Among 9 crystals that contain scandium, the one with a volume per atom of 25.33 Å³, within 0.50 Å³, is sought. The volume per atom is calculated for one candidate at a time, with PBE in VASP.

The mean atomic mass is already known for each candidate. It is listed below.

| candidate | structure | mean atomic mass (u) |
|---|---|---|
| Li3Sc2AlAs3I3 | P31m | 62 |
| ScIn3O6 | Pc | 49 |
| ScAu2 | cubic Laves | 146 |
| Sc2P3H3O9 | P6_3/m | 19 |
| GdSc3O6 | Cm | 39 |
| K3ScI6 | Fm-3m | 92 |
| LuScAl2O6 | R32 | 37 |
| La3ScO6 | P3m1 | 56 |
| ScSb | rock salt | 83 |

For crystals that contain scandium, earlier results indicate that mean atomic mass and volume per atom mostly rise together. The candidates are chosen with this in mind.

1. First, La3ScO6 is calculated. The result is 15.34 Å³.
2. The value is too low. The next candidate, K3ScI6, has a higher mean atomic mass (92 u). For it, 48.39 Å³ is obtained.
3. A linear estimate points to a mean atomic mass of about 67 u. Among the remaining crystals, Li3Sc2AlAs3I3 is closest (62 u). For it, 25.06 Å³ is found.

The target of 25.33 Å³ is met by this crystal. The search stops here.